Goal: among 14 crystals that contain silver, a crystal with a minimum direct gap of 2.472 eV (within 0.070 eV). Each candidate was run singly with HSE06@PBE in GPAW 26.7.0. Before these runs, the structures had been relaxed using rev-vdW-DF2. Listed below is the mean atomic mass of each candidate, known in advance.

```
candidate   structure  mean atomic mass (u)
Ag2PbAsI         P3m1                124.95
Ag2PbSbI         P3m1                134.32
Ag2PbBiI         P3m1                151.76
InAgBrCl         Amm2                 84.51
Ag2PbPI          P3m1                116.16
AgBiS2           P3m1                 95.24
AgBiSCl2         Cmcm                 83.96
AgBiNCl           R3m                 91.58
AgBiHN            R3m                 82.97
AgBiSeCl2        Cmcm                 93.34
LaAgNCl           R3m                 74.06
AgBiTeCl2        Cmcm                103.07
Ag2TeO3          Pma2                 65.22
GaAgBr2Cl2       C2/m                 68.05
```

Earlier results for crystals that contain silver showed that those with a higher mean atomic mass mostly had a smaller minimum direct gap. This guided the choice of candidates.

1. The search began with Ag2TeO3. Result: 2.802 eV.
2. Since the value was too high, the next candidate needed a higher mean atomic mass. LaAgNCl, at 74.06 u, was run and gave 3.624 eV.
3. For LaAgNCl, the result moved away from the target, against the expected trend. The mean atomic mass alone did not settle it. The search was continued. Result too high. Moved to a higher mean atomic mass with Ag2PbPI (116.16 u): 1.366 eV.
4. A straight line through the last two results put the target at a mean atomic mass of about 95.54 u. Of those left, AgBiS2 came nearest (95.24 u) and gave 2.442 eV.

Its result lay within the tolerance, so this was the crystal looked for. The search ended after four runs.